### Which strain along [001] under uniaxial stress brings the mean nearest-neighbour distance of Ba2TiSnO6 (P4/mmm) to a set value

At which strain along [001] under uniaxial stress does Ba2TiSnO6 (P4/mmm) have a mean nearest-neighbour distance of 2.1745 Å, within 0.0008 Å? To find out, we run PET-MAD-S 1.6 calculations in UPET at several settings. Here the available settings are -1.2, 0, +1.2 and +2.4 %, and results exist for no others.

The first run, at 0 %, gives 2.1691 Å. The result up to now is too low. It is known that stretching a crystal usually moves its atoms apart, so the setting should be changed in that sense, and we therefore try +1.2 %, obtaining 2.1747 Å. This is within the tolerance, so the search ends here after two runs.